Which of 11 films with (11-20) faces that contain nitrogen has a work function of 4.150 eV, within 0.050 eV? The work function is calculated with PBEsol in VASP, one candidate at a time. Values of mean nearest-neighbour distance for the candidates, taken from earlier calculations:

| candidate | crystal structure | film | mean nearest-neighbour distance (Å) |
|---|---|---|---|
| Ti2CN(11-20) | R-3m | 7.5 Å | 2.043 |
| TaNbN2(11-20) | P-6m2 | 7.3 Å | 2.129 |
| B2PN(11-20) | R3m | 4.3 Å | 1.610 |
| TiWN2(11-20) | P-6m2 | 8.5 Å | 2.072 |
| Al2Ga4As3N3(11-20) | – | 8 Å, N at the surface | 1.967 |
| BaCaN(11-20) | – | 7 Å, Ba at the surface | 2.321 |
| NbMoN2(11-20) | P-6m2 | 7.3 Å | 2.078 |
| Hf2TiCN2(11-20) | P3m1 | 4.7 Å | 2.129 |
| TiTaCN(11-20) | R3m | 6.1 Å | 2.050 |
| MoN(11-20) | P6_3/mmc | 7.1 Å | 2.087 |
| TaNb3N4(11-20) | P-6m2 | 7.4 Å | 2.089 |

Earlier results for films with (11-20) faces that contain nitrogen show that a larger mean nearest-neighbour distance mostly goes with a smaller work function. This guides the choice among the candidates. TaNb3N4(11-20) comes first and gives 4.058 eV. The result is too low, so NbMoN2(11-20) follows, with a smaller mean nearest-neighbour distance of 2.078 Å. It yields 4.134 eV. The value falls inside the tolerance, so the search stops with this crystal.